We are looking for a crystal with a bulk modulus of 56 GPa, give or take 4 GPa, among 12 crystals that contain magnesium. Each candidate is calculated in turn with PBEsol, using GPAW. The table below gives the mean nearest-neighbour distance of every candidate, taken from earlier calculations.

```
candidate	structure	mean nearest-neighbour distance (Å)
Mg4SiSnO8	F-43m	1.876
MgZn2SeS2	I-4m2	2.374
RbMgSb	P4/nmm	3.171
Mg2TeS	Cm	2.540
MgNi2Sn	Heusler	2.636
CsKMgSe2	P-4m2	2.976
MgPbP2	I-42d	2.555
MgAl2	cubic Laves	2.854
MgSnN2	P3m1	2.043
LiMg	P4/mmm	2.962
Mg3Te2Se	P3m1	2.675
MgHgS2	P6_3mc	2.478
```

The choice is steered by earlier results for crystals that contain magnesium, in which mean nearest-neighbour distance and bulk modulus mostly move in opposite directions, a larger mean nearest-neighbour distance going with a lower bulk modulus.

The first candidate is Mg2TeS, and its bulk modulus comes out as 42 GPa. That is too low, so a crystal with a smaller mean nearest-neighbour distance is next: MgZn2SeS2, whose mean nearest-neighbour distance is 2.374 Å. It gives 67 GPa. The last two results, joined by a straight line, point to a mean nearest-neighbour distance of about 2.447 Å. Running MgHgS2 (2.478 Å), the nearest remaining, gives 59 GPa. MgHgS2 gives 59 GPa, close enough to 56 GPa. Search closed after three runs.